The task is to find, among 14 crystals that contain barium, a crystal whose maximum zone-centre phonon frequency without LO shift lies within 20.00 cm⁻¹ of 292.71 cm⁻¹. Candidates are calculated one after the other with MACE-MPA-0 in MACE.

Earlier calculations give the following bulk modulus for each of the candidates.

| candidate | bulk modulus (GPa) |
|---|---|
| BaFe2SbP (I4mm) | 94.7 |
| Ba3HfNb2O9 (P4/mmm) | 156.5 |
| Ba2SrTi3O9 (P3m1) | 112.0 |
| Ba4SrO5 (I4/m) | 65.9 |
| BaMgPt6O8 (Pm-3) | 179.3 |
| BaY2FeO6 (R-3) | 73.2 |
| BaIrGe (P4/nmm) | 26.6 |
| BaNi2AsP (I4mm) | 71.6 |
| Ba2TaAlO6 (P4/mmm) | 148.1 |
| BaZrO3 (cubic perovskite) | 149.7 |
| Ba3CaSb2O (P4/mmm) | 26.8 |
| Ba2TaNbO6 (P4/mmm) | 160.5 |
| Ba3Zr2TiO9 (P-3m1) | 152.7 |
| Ba3ZrHf2O9 (Cmmm) | 156.0 |

The search is guided by earlier results for crystals that contain barium, in which those with a higher bulk modulus mostly also have a higher maximum zone-centre phonon frequency without LO shift.

1. The first result is that of Ba2TaNbO6: 503.35 cm⁻¹.
2. This is above the target, and BaFe2SbP is chosen next for its lower bulk modulus of 94.7 GPa. It yields 356.77 cm⁻¹.
3. The last two results, joined by a straight line, point to a bulk modulus of about 65.9 GPa. Running Ba4SrO5 (65.9 GPa), the nearest remaining, gives 284.85 cm⁻¹.

The search ends here, as this crystal is the one that was looked for.